## Selecting crystals of space group Cm by their longitudinal speed of sound: a worked example

Among 15 crystals of space group Cm, we look for a longitudinal speed of sound of 2.3 km/s with a tolerance of 0.2 km/s. The longitudinal speed of sound of each candidate is calculated with PET-OMat-S in UPET 0.3.1, one at a time. The table below lists the mean atomic mass of each candidate, which is already known.

| candidate | mean atomic mass (u) |
|---|---|
| Al2Ga2Sb3As | 79.20 |
| Nb3Co6NiW3 | 95.58 |
| Hf4TeSe2S5 | 96.65 |
| Cd12TeSe9S2 | 93.81 |
| Al4Ga4AsN7 | 34.99 |
| Cd6SeS5 | 76.14 |
| HfTi7Si8 | 46.14 |
| MnCdO2 | 49.84 |
| HfGeSn2N4 | 68.07 |
| AlGa3In2N6 | 45.82 |
| Ti3CrAlN5 | 29.26 |
| YAlIn2N4 | 50.19 |
| TiReSnTe6 | 124.27 |
| Si4SnC5 | 29.11 |
| Hf2NbVN4 | 69.61 |

For crystals of space group Cm, earlier results give a useful rule: when the mean atomic mass is higher, the longitudinal speed of sound is mostly lower. The choice below follows this rule.

Candidate 1 is Al4Ga4AsN7, with a calculated longitudinal speed of sound of 7.5 km/s. This is too high, so the next candidate should have a higher mean atomic mass. We take Hf4TeSe2S5, whose mean atomic mass is 96.65 u. It gives 3.4 km/s. Linear estimate from the last two results: mean atomic mass about 113.19 u. The nearest remaining candidate, TiReSnTe6 at 124.27 u, gives 2.4 km/s. The value is within the tolerance. This crystal is therefore the one sought, and the search ends after three runs.